Screening films with (001) faces for a target ionisation energy

The search covered 9 films with (001) faces, and the aim was an ionisation energy of 7.64 eV, within 0.20 eV. The ionisation energy was obtained for each candidate in turn with WC in SIESTA. The calculations started from structures that had already been relaxed with PBE.

For each candidate, the band gap was available from previous calculations, as the table shows.

```
candidate        crystal structure    film  band gap (eV)
SrCuO2(001)                   Cmcm   8.0 Å          0.529
Mg2ZnO3(001)                  Immm   9.1 Å          1.460
TiO2(001)                   P2_1/c   7.5 Å          2.794
In2WO6(001)               P4_2/mnm  19.3 Å          1.150
CrO2(001)                 P4_2/mnm   4.4 Å          0.591
ZnSnO3(001)                   C2/m  15.3 Å          1.561
YN(001)                  rock salt   7.4 Å          0.250
K2Au2GeSe4(001)               Fddd  11.8 Å          1.498
Na4SnS4(001)               P-42_1c   3.5 Å          2.198
```

Earlier results for films with (001) faces had shown that those with a larger band gap mostly had a higher ionisation energy, and this guided the choice.

1. The first crystal calculated was Mg2ZnO3(001). Its ionisation energy came out at 4.21 eV.
2. Since the result was too low, the search moved to TiO2(001), a crystal with a larger band gap of 2.794 eV. Its value was 7.57 eV.

It was thus the crystal that had been looked for, with a result matching the target of 7.64 eV.